Task: find the biaxial strain in the (0001) plane at which the Fermi velocity of Cu2Pt (P-3m1) reaches 7.84 ×10⁵ m/s, within 0.01 ×10⁵ m/s. Calculations with PBE in VASP 6.6.1 answer this. Calculations can be set up at 0, +0.5, +1 and +1.5 % and at no other settings.

Starting at 0 % gives 8.05 ×10⁵ m/s. The first run already used a setting at the end of the range, and its value came out too high. That leaves only the settings on one side of it, so the next run uses +1 %. It gives 7.93 ×10⁵ m/s. From a straight line through the last two points, the target lies near +1.75 %. At +1.5 %, the nearest setting, the result is 7.84 ×10⁵ m/s. That meets the target within the tolerance. The search stops here after three runs.